**Determination of the biaxial strain in the (001) plane at which Ga3AlN4 (Pm) attains a target band gap**

For Ga3AlN4 (Pm), the biaxial strain in the (001) plane giving a band gap of 2.397 eV, with a tolerance of 0.007 eV, was searched for. The calculations were carried out at the PBE level using Quantum ESPRESSO. The accessible settings are restricted to -2.25, -1.5, -0.75 and 0 %, and no runs are possible at any other value.

Initially, 0 % was used, and 2.249 eV was obtained. A value below the target was obtained in the first run, which used a setting at one end of the range. The search is therefore continued on the one remaining side, with -0.75 %. The result is 2.306 eV. The last two results, joined by a straight line, place the target at about -1.95 %. At -2.25 %, the nearest setting available, 2.399 eV was obtained. The tolerance is met, and the search is concluded with three runs in total.